We seek the biaxial strain in the (001) plane at which the mean nearest-neighbour distance of CuAuPd4Sn2 (Pmmm) equals 2.764 Å to within 0.004 Å. The calculations use SOGGA11 as implemented in VASP 6.6.1. Runs are limited to -4.5, -3, -1.5 and 0 %, and no intermediate settings are available.

The first run, at 0 %, gives 2.808 Å.

Physically, stretching a crystal usually moves its atoms apart. As the value so far is too high, the next run was made with −3 %, which yields 2.765 Å. The deviation from the target is now within the tolerance. In all, two runs were made.